For Ag2GePbO4 (P-3m1), the pressure is sought that gives a lattice parameter c of 12.686 Å to within 0.004 Å. Each setting is evaluated with LDA in the unnamed code. Because the runs were restricted to 0, 2, 4 and 6 GPa, intermediate settings are not considered here.

Starting at 4 GPa, the calculation returns 12.715 Å. The value is too high. Since one run alone does not indicate the direction, a second calculation follows at 6 GPa, yielding 12.730 Å. From a straight line through the latest two points, the target is expected at about 0.1 GPa. The next run therefore uses 0 GPa, the closest available setting, and yields 12.678 Å. The runs at 0 GPa and 4 GPa fall on either side of the target. A run at 2 GPa, between them, gives 12.698 Å. The target 12.686 Å falls between the results for 0 GPa and 2 GPa, which are adjacent settings. Both miss the tolerance. Closest: 0 GPa, at 12.678 Å. A straight line between the two results crosses the target near 0.8 GPa.